**Finding the biaxial strain in the (010) plane at which ZrTi3O8 (Cmmm) has the required mean nearest-neighbour distance**

This section looks for the biaxial strain in the (010) plane at which the mean nearest-neighbour distance of ZrTi3O8 (Cmmm) is 1.969 Å, within 0.002 Å. All runs use PET-OMat-S in UPET. The accessible settings are limited to -2.4, -1.6, -0.8 and 0 %, and no intermediate values can be run.

The search starts at -2.4 %, which gives 1.947 Å. It is known that stretching a crystal usually moves its atoms apart. With the current value too low, the search moves to -0.8 %, and the run returns 1.970 Å. With 1.970 Å, the run at -0.8 % meets the target. In total, two runs were made.